Calculations with LDA, performed in SIESTA, are used to find the pressure at which SnBi2P2I2 (R3m) has a mean nearest-neighbour distance of 2.9037 Å, allowing a deviation of 0.0040 Å. Calculations are available only at the settings 0, 1.5, 3 and 6 GPa.

The first run, at 0 GPa, gives 2.9253 Å. At this stage the value was too high. It is known that pressure usually brings the atoms closer together. The search therefore turned to 3 GPa, and the result was 2.8810 Å. The last two results, joined by a straight line, point to about 1.5 GPa. Since the nearest available setting is 1.5 GPa, the next run is made there. It gives 2.9045 Å. The result falls within the tolerance, which ends the search after three runs.